# Finding the share of Si replaced by Sn that gives Si5GeN8 (Pm) the wanted band gap

This section looks for the share of Si replaced by Sn that brings the band gap of Si5GeN8 (Pm) to 1.936 eV within 0.300 eV. Each run is a PBEsol calculation in ABINIT. You can pick from 0, 20, 60, 80 and 100 %, and no other settings are possible for the runs.

Starting at 0 %, we obtain 4.009 eV. The first run used the setting at one end of the range, and its result was already too high. That leaves only the settings on one side, so the next run uses 20 %, which gives 2.761 eV.

We moved in the right direction but are not there yet. The next run, further on at 80 %, gives 0.864 eV. A linear estimate from the last two runs points to about 46 %. We take 60 %, the closest available setting, and get 1.352 eV. The target of 1.936 eV lies between the results for the neighbouring settings 20 % and 60 %, but neither result is within the tolerance. The closer of the two is 60 %, with 1.352 eV. A straight line between the two results reaches 1.936 eV at about 43 %.